To find which of 13 crystals of the WC type has a basal-plane Drude plasma energy of 6.5 eV, within 0.2 eV, we run PBEsol calculations in the unnamed code on one candidate at a time.

Earlier calculations give the Fermi velocity of each candidate:

| candidate | mean Fermi velocity (×10⁵ m/s) |
|---|---|
| CuPt | 7.246 |
| PtIr | 3.384 |
| YTe | 2.726 |
| AuIr | 3.234 |
| VN | 2.551 |
| MoP | 6.318 |
| NbS | 5.788 |
| AlRu | 6.026 |
| AgPd | 6.797 |
| TiAl | 2.948 |
| AgSb | 11.638 |
| WSi | 4.910 |
| InAg | 11.629 |

In earlier results for crystals of the WC type, the basal-plane Drude plasma energy mostly rises with the Fermi velocity, so a higher Fermi velocity points to a higher basal-plane Drude plasma energy. This guides our choice.

1. Candidate one is YTe, and its basal-plane Drude plasma energy is 3.7 eV.
2. The result is below the target, so we move to a higher Fermi velocity. The crystal CuPt, at 7.246 ×10⁵ m/s, gives 7.6 eV.
3. Draw a straight line through the last two results: it reaches the target at a Fermi velocity of about 5.971 ×10⁵ m/s. Among those left, AlRu with 6.026 ×10⁵ m/s is nearest. Its result is 5.2 eV.
4. From the last two results, a linear estimate gives a Fermi velocity of about 6.687 ×10⁵ m/s. We take AgPd, the nearest remaining crystal at 6.797 ×10⁵ m/s, and get 6.7 eV.

So this is the crystal we wanted, found after four runs.